Search among crystals that contain tin for a prescribed Debye temperature

Target: a Debye temperature of 316.56 K within 20.00 K, among 15 crystals that contain tin. Each candidate was calculated individually with PET-MAD-S 1.6 using UPET. The candidates and their known values of mean atomic mass are given in the table below.

| candidate | structure | mean atomic mass (u) |
|---|---|---|
| Mo4Ge3Sn | R3m | 90.05 |
| SiGeSn2 | Pmm2 | 84.53 |
| Ti4PdPt3Sn4 | P-43m | 113.16 |
| Cd2SnS3 | P2_1/m | 73.28 |
| GeSn2Pb | Pmm2 | 129.31 |
| Ge2SnN4 | I-42d | 45.71 |
| CuAuPdSn2 | P3m1 | 120.87 |
| SiSn5 | P-3m1 | 103.61 |
| Si3Ge5Sn4 | Cm | 76.85 |
| CuAu2Sn3 | P6_3/mmc | 135.60 |
| LaSnPb2 | P4/mmm | 168.00 |
| AuPdSn6Bi2 | P2 | 143.36 |
| Si5Ge2SnC4 | Pm | 37.70 |
| Si3Ge4Sn2C | R3m | 62.42 |
| Hf2SnN4 | Imma | 75.96 |

For crystals that contain tin, earlier results indicate that the Debye temperature tends to be lower when the mean atomic mass is higher. This was used to select the next candidate.

The calculation for Si3Ge5Sn4, taken first, yields 283.41 K. The value lies below the target. Si3Ge4Sn2C, whose mean atomic mass is lower at 62.42 u, was calculated next and gives 305.58 K. With this result within the tolerance, the search is complete. It required two runs.